Picking out one of the crystals that contain indium by its minimum direct gap

We're looking among 11 crystals that contain indium for one with a minimum direct gap of 3.9 eV, give or take 0.1 eV. Each candidate is calculated with HSE03 in VASP, one after the other. Just so it's clear, the relaxation of the structures was done earlier, with PBE.

What we already know for every candidate is the mean atomic mass, listed here.

```
candidate  structure  mean atomic mass (u)
In3AsP2         P3m1                  80.2
InBN2           P3m1                  38.4
Sc2InN3        P-3m1                  41.1
AlGa2InO6         R3                  37.7
Ga2InAs2P       P3m1                  72.5
LuGa2InO6         R3                  52.5
InCuTe2        I-42d                 108.4
La2ScInO6     P4/mmm                  53.4
ScGaInN3        P3m1                  45.3
InCuO2        Pna2_1                  52.6
Ga2In3P5       I-4m2                  63.9
```

Earlier results for crystals that contain indium show that those with a higher mean atomic mass mostly have a smaller minimum direct gap. That gives us a way to choose the next candidate. The first candidate is Ga2InAs2P, which gives 0.4 eV. Too low. We go to a lower mean atomic mass and take AlGa2InO6, whose mean atomic mass is 37.7 u. That gives 3.9 eV. This is close enough to the target of 3.9 eV, so the search can stop with this crystal.